# Choosing the pressure that gives Si2GeO6 (C222) a wanted volume per atom

For Si2GeO6 (C222), where does the volume per atom hit 13.78 Å³, to within 0.07 Å³, as we vary the pressure? We find out with MACE-MPA-0 in MACE 0.3.16. Now, runs can be done at 0, 3, 6, 9 and 12 GPa, but not at any other setting.

The first run is at 3 GPa, and it comes out at 14.47 Å³. The value so far is too high, and since pressure lowers the volume per atom, the next setting to try is 9 GPa, which gives 13.82 Å³. That is within the tolerance of the target, so the search stops here.